Objective: the biaxial strain in the (0001) plane at which WMoSeS3 (P3m1) has a mean nearest-neighbour distance of 2.4136 Å, to within 0.0010 Å. Method: LDA as implemented in GPAW 26.7.0. Calculations are available only at the following settings: -1.6, -0.8, 0, +0.8 and +1.6 %.

At 0 %, the initial calculation yields 2.4029 Å. It is known that stretching a crystal usually moves its atoms apart. As the value so far is too low, the search moves to +0.8 %, which gives 2.4081 Å. Taking the last two results as linear gives about +1.65 % for the target. The nearest available setting is +1.6 %, with 2.4135 Å. The target of 2.4136 Å is thus reached within tolerance after three runs.